**Crystals that contain titanium: search by formation energy**

We search 15 crystals that contain titanium for a formation energy of -0.70 eV/atom within 0.10 eV/atom, running PBEsol in Quantum ESPRESSO for one candidate after another. The mean nearest-neighbour distance of each candidate is known from earlier calculations:

| candidate | mean nearest-neighbour distance (Å) |
|---|---|
| TiVWC (P6_3mc) | 2.267 |
| Sr2TiSnO6 (P4/mcc) | 2.095 |
| Zr3TiO8 (Amm2) | 2.004 |
| Ti2CuMo (P4/mmm) | 2.665 |
| Ti2TaNiPd2Ge3 (Amm2) | 2.479 |
| TiAgPd2 (Heusler) | 2.708 |
| TiMoSeS (P3m1) | 2.456 |
| TiSiGe (C2/c) | 2.562 |
| Ti2TaMoSi4 (Pmm2) | 2.601 |
| Ti2NbVN4 (C2/m) | 2.062 |
| Ba2TiPbO6 (Fm-3m) | 2.172 |
| TiNbGe2 (Pmmm) | 2.622 |
| SrTiAl2O6 (R32) | 1.905 |
| TiNbC (R3m) | 2.118 |
| Zr2HfTiO8 (C222) | 2.002 |

Among crystals that contain titanium, a larger mean nearest-neighbour distance has mostly gone with a higher formation energy in earlier results. The search uses this to pick candidates. We start with TiMoSeS. Its formation energy comes out as -0.84 eV/atom. The value falls short. Ti2TaNiPd2Ge3, with a larger mean nearest-neighbour distance of 2.479 Å, is tried next and gives -0.64 eV/atom. The search therefore ends here, with this crystal as the one sought.